### Screening crystals of the CdI2 type for a crystal with a given volume per atom

The question here is which of 10 crystals of the CdI2 type has a volume per atom of 17.1 Å³, within 0.2 Å³. The volume per atom is calculated with EAM in LAMMPS, one candidate at a time.

The mean atomic mass of each candidate is already known and is listed below.

```
candidate,mean atomic mass (u)
FeNi2,57.74
Ta2Mo,152.62
CuPt2,151.24
Ta2W,181.91
Co2Pt,104.32
CoNi2,58.77
Cu2Pt,107.39
AuPd2,136.60
Co2Pd,74.76
Co2Ni,58.85
```

Earlier results for crystals of the CdI2 type show that those with a higher mean atomic mass mostly have a larger volume per atom. This guides the choice of the next candidate.

The first candidate is FeNi2, and its volume per atom comes out as 11.1 Å³. That falls short, so a crystal with a higher mean atomic mass is next. For Ta2W, with a mean atomic mass of 181.91 u, we find 17.2 Å³. This crystal is the one we were looking for, found after two runs.